The target is a maximum zone-centre phonon frequency without LO shift of 450.8 cm⁻¹ for LiRh2As (Heusler), with a tolerance of 2.0 cm⁻¹, and the setting to be varied is the pressure. The calculations are done with PBEsol in Quantum ESPRESSO. The calculations are possible at the settings 0, 3, 6 and 12 GPa and at no others.

Starting at 0 GPa, the calculation returns 441.1 cm⁻¹. The search began at one of the two extreme settings, and the value obtained there was too low. This leaves only the settings on a single side as options, and 3 GPa was run next. It gave 451.1 cm⁻¹.

The value now agrees with the target of 450.8 cm⁻¹ within the tolerance, and the search is complete after two runs. A closer estimate follows from interpolating between the runs, which gives about 2.91 GPa for exactly 450.8 cm⁻¹.